We sought the biaxial strain in the (001) plane at which the band gap of YAl3O6 (C2/m) reaches 5.65 eV, within 0.01 eV. The band gap was calculated with r2SCAN in GPAW. Only -3.6, -2.4, -1.2 and 0 % are available as settings for the runs.

We started at 0 %. This gives 5.36 eV. The result of the first run was too low. That run used a setting at the end of the range, so only one side was left to search. With −1.2 %, the value was 5.54 eV. A straight line through the last two runs points to about −1.9 %. The run at −2.4 %, the nearest setting, gives 5.65 eV. The search stops here, since the result matches 5.65 eV within the tolerance.